We search 13 crystals of space group R-3c for a density of 3.730 g/cm³, within 0.200 g/cm³. Candidates are calculated one by one with PBE in the unnamed plane-wave code.

The table gives the known mean atomic mass of each candidate.

```
candidate,mean atomic mass (u)
Cd2P3,63.55
Tl3As2,152.60
Sn3As2,101.19
Hg3O2,126.75
In2O3,55.53
LiNbO3,29.57
Pb3Se,175.14
Ta3I2,159.33
B3P2,18.88
NaSnS3,47.58
Ge2S3,48.29
Tl3O2,129.03
Ge3Se2,75.17
```

Earlier results for crystals of space group R-3c link the two properties: a higher mean atomic mass usually means a higher density. We use this to choose.

First comes Cd2P3, with a result of 4.872 g/cm³.

We need to come down, so we choose NaSnS3, whose mean atomic mass is lower, at 47.58 u. This gives 3.433 g/cm³.

With a straight line through the last two results, we expect the target near a mean atomic mass of 50.88 u. We take Ge2S3 (48.29 u) and get 3.947 g/cm³.

After three runs, no crystal reached the target of 3.730 g/cm³. The results and the search rule point to a mean atomic mass between 47.58 u and 48.29 u. None of the untried candidates falls there. The closest was Ge2S3, with 3.947 g/cm³.